Identifying crystals of three elements with a target mean nearest-neighbour distance

Using Quantum ESPRESSO at the vdW-DF3-opt2 level, we calculate the mean nearest-neighbour distance of 13 crystals of three elements one at a time until a value of 2.6148 Å, within 0.0300 Å, is found. The candidates and their known values of the mean atomic mass are given in the following table.

| candidate | mean atomic mass (u) |
|---|---|
| Bi2Sb2O3 (R-3m) | 101.4 |
| AlBN2 (P3m1) | 16.5 |
| Sr4CaO5 (I4/m) | 47.1 |
| AlSbO3 (R3m) | 39.3 |
| InNiSb (half-Heusler) | 98.4 |
| Bi2Sb2S3 (R-3m) | 108.2 |
| KNbSe3 (cubic perovskite) | 73.8 |
| Cu2GeSe3 (Cm) | 72.8 |
| IrRuO4 (I4_1md) | 59.5 |
| ZrTiSe4 (P2/m) | 75.8 |
| ZrMoSi (Fmmm) | 71.8 |
| La3MgO (Pm-3m) | 91.4 |
| NaNbO3 (P4mm) | 32.8 |

Earlier results for crystals of three elements indicate that those with a higher mean atomic mass mostly also have a larger mean nearest-neighbour distance, and this trend guides the choice of candidates.

Bi2Sb2S3 is calculated first and gives 2.8335 Å. As this exceeds the target, a crystal with a lower mean atomic mass is chosen next: La3MgO, with 91.4 u, which gives 2.7548 Å. A straight line through the last two results places the target at a mean atomic mass of about 61.5 u. Of the remaining candidates, IrRuO4 (59.5 u) comes closest and gives 1.9551 Å. A linear estimate from the last two results suggests that the target corresponds to a mean atomic mass near 85.8 u. The nearest remaining candidate is ZrTiSe4, with 75.8 u, which yields 2.5942 Å. This crystal therefore meets the criterion of 2.6148 Å, and the search concludes after four runs.